The density of Li2AlGaO4 (C2/m) versus the biaxial strain in the (010) plane, and where it meets the target

Using PET-OMAD-S+D3(BJ) in UPET, I searched for the biaxial strain in the (010) plane at which Li2AlGaO4 (C2/m) has a density of 4.520 g/cm³, within 0.020 g/cm³. Settings other than -3, -1.5, 0, +1.5 and +3 % could not be run, so only those values are covered.

The first run, at 0 %, gives 4.418 g/cm³. Here the physics helps: stretching a crystal usually lowers its density. With the current value too low, the search moves to -3 %, giving 4.640 g/cm³.

A straight line through the last two runs reaches the target at about -1.4 %. The nearest available setting is -1.5 %, which gives 4.529 g/cm³. That is within tolerance of the target, so the search stops here.